Determination of the pressure that yields a prescribed band gap in InAgMo2O8 (I-4)

The aim is a band gap of 0.646 eV for InAgMo2O8 (I-4), with a tolerance of 0.010 eV. The required pressure is located by a series of PBE calculations in VASP 6.6.1. The settings considered here are restricted to 0, 5, 10, 15 and 20 GPa.

At 0 GPa, a value of 0.858 eV is obtained. The first calculation used the setting at one end of the range and gave a value above the target. The search was accordingly restricted to the remaining side, where 5 GPa yielded 0.829 eV. The last step went in the right direction but not far enough, so 10 GPa is tried next. It gives 0.779 eV. From a straight line through the two most recent results, the target is expected at about 23.3 GPa. The run is made at 20 GPa, the nearest available setting, and gives 0.640 eV. The result is therefore sufficiently close to the target of 0.646 eV, and no further runs were needed.